The aim is to find, among 15 films with (100) faces, a crystal whose minimum direct gap comes to 0.94 eV within 0.10 eV. The minimum direct gap of one candidate at a time is calculated with LDA in GPAW 26.7.0.

Earlier calculations give the mean nearest-neighbour distance of each candidate, and these values are listed in the following table.

| candidate | crystal structure | film | mean nearest-neighbour distance (Å) |
|---|---|---|---|
| In3As2P(100) | C2 | 12.6 Å | 2.5428 |
| GaCu2BSe4(100) | I-4 | 10.7 Å | 2.1457 |
| GaAlP2(100) | Pmn2_1 | 3.8 Å | 2.2835 |
| ZrO2(100) | P4_2/nmc | 3.6 Å | 1.9554 |
| HfO2(100) | P4_2/nmc | 5.3 Å | 2.0718 |
| BaCuTeF(100) | P4/nmm | 4.3 Å | 2.5227 |
| MgZnF4(100) | Cmmm | 12.9 Å | 1.9388 |
| Sc2GeTe2Se2(100) | Imm2 | 5.6 Å | 2.5847 |
| GeO2(100) | rutile | 6.6 Å | 1.8402 |
| ZnGeN2(100) | Pna2_1 | 5.4 Å | 1.7945 |
| Li2Bi2Se3S(100) | Imm2 | 11.2 Å | 2.6302 |
| ScIn3Te4(100) | I-42m | 4.1 Å | 2.9031 |
| GaTlSe2(100) | I4/mcm | 7.8 Å | 2.6023 |
| HfTiO4(100) | I-4m2 | 5.8 Å | 1.8763 |
| Ga2S3(100) | Imm2 | 7.3 Å | 2.2195 |

Earlier results for films with (100) faces show that those with a larger mean nearest-neighbour distance mostly have a smaller minimum direct gap, and this guided the choice of candidates.

The search starts with ZrO2(100), whose minimum direct gap comes out at 3.69 eV.

Being above the target, this calls for a larger mean nearest-neighbour distance. The next candidate is therefore Li2Bi2Se3S(100), whose mean nearest-neighbour distance of 2.6302 Å leads to 0.69 eV.

According to a linear estimate based on the last two results, a mean nearest-neighbour distance of about 2.5740 Å should meet the target. Of the remaining candidates, Sc2GeTe2Se2(100) lies closest at 2.5847 Å, and the calculation returns 1.06 eV.

Since the value lies above the target, the search moves to a larger mean nearest-neighbour distance and takes GaTlSe2(100) (2.6023 Å), which yields 0.89 eV.

With this the search ended, since this crystal meets the target of 0.94 eV, after four runs in total.